Here I determine, with PBEsol calculations in VASP, the pressure at which InP (zinc blende) has an elastic constant C12 of 71.39 GPa within 1.00 GPa. I can give results for 0, 2, 4 and 6 GPa only, since these are the settings at which runs are possible.

At 6 GPa, the first result is 80.16 GPa. At the extreme setting used first, the computed value is too high. The remaining settings lie on a single side, and 4 GPa is taken next. It gives 71.23 GPa. That is close enough to the target of 71.39 GPa, and the search ends here. Between the runs, interpolation gives about 4.04 GPa for exactly 71.39 GPa.